Picking a crystal by its formation energy: a look at crystals of space group I4/mmm

The search is for one of 8 crystals of space group I4/mmm with a formation energy of −2.0649 eV/atom, give or take 0.0700 eV/atom. Each candidate is calculated in turn with SevenNet-0 in SevenNet. To guide the search, the mean atomic mass of each candidate is listed below:

```
candidate  mean atomic mass (u)
Al3W                       66.2
Zr2N2O                     45.3
Al6CoNi2                   37.6
CoNi2Sn6                   98.7
CaCu2Sn2                   80.9
Ba3SO2                     79.3
Nb2W2C3                    84.2
CaPd2Ge2                   79.6
```

The choice is guided by a pattern seen earlier in crystals of space group I4/mmm. Those whose mean atomic mass is higher mostly have a higher formation energy.

1. The search begins with CaPd2Ge2, giving −0.7207 eV/atom.
2. The result is above the target, so we turn to a crystal with a lower mean atomic mass, namely Zr2N2O (45.3 u), which gives −2.0261 eV/atom.

With this result, the search is over: this is the crystal we wanted, found after two runs.